To identify which of 10 crystals of space group P-43m had a band gap of 2.75 eV within 0.10 eV, the candidates were calculated individually with r2SCAN+SOC in the unnamed plane-wave code.

The table below gives the known mean atomic mass of each candidate.

```
candidate  mean atomic mass (u)
Zn3HgTe4                    113
In7CuAu4                    138
In7Au4Sb                    143
Ti3SiC4                      27
ScB3N4                       17
SiGe4Pb3                    118
ScGa3N4                      39
ScAl3N4                      23
ZnHg3Te4                    147
Si3Ge4Sn                     62
```

In earlier results for crystals of space group P-43m, crystals whose mean atomic mass was higher mostly had a smaller band gap. Candidates were chosen with this in mind. The first calculation, for In7CuAu4, yielded 0.00 eV. Being too low, the result led to the choice of ScGa3N4, a crystal with a lower mean atomic mass of 39 u, which yielded 2.80 eV. This crystal matched the target of 2.75 eV, and the search ended after two runs.